Which of 10 crystals of space group C2/c comes to a formation energy of −0.5762 eV/atom, within 0.0700 eV/atom, was determined through successive MACE-MPA-0 calculations in MACE, one candidate per run. For each candidate, the mean nearest-neighbour distance had already been calculated. These values are as follows.

| candidate | mean nearest-neighbour distance (Å) |
|---|---|
| ScTaO4 | 1.952 |
| FeNi | 2.502 |
| Co2NiSi6 | 2.323 |
| BaNaCuO2 | 2.090 |
| Co2Ir | 2.548 |
| Co2Pd | 2.543 |
| PtP2 | 2.264 |
| NiP2 | 2.198 |
| PdP2 | 2.266 |
| Zr2NbN3 | 2.257 |

For crystals of space group C2/c, earlier calculations indicate that the formation energy is mostly higher where the mean nearest-neighbour distance is larger. The search made use of this.

The first candidate is Co2Ir, whose formation energy comes out as 0.0152 eV/atom. Too high a value calls for a smaller mean nearest-neighbour distance, so FeNi, with 2.502 Å, follows and gives −0.0073 eV/atom. Since the value exceeds the target, the next candidate is Co2NiSi6, whose mean nearest-neighbour distance is smaller at 2.323 Å. Its result is −0.4693 eV/atom. From the last two results, a linear estimate points to a mean nearest-neighbour distance of about 2.282 Å. Among the crystals not yet calculated, PdP2 lies nearest, at 2.266 Å, and gives −0.4423 eV/atom. Against the general tendency, PdP2 lies further from the target, indicating that other factors besides the mean nearest-neighbour distance play a part. Since the value exceeds the target, the next candidate is PtP2, whose mean nearest-neighbour distance is smaller at 2.264 Å. Its result is −0.6080 eV/atom. Its result meets the target of −0.5762 eV/atom within the tolerance, which identifies it as the crystal sought.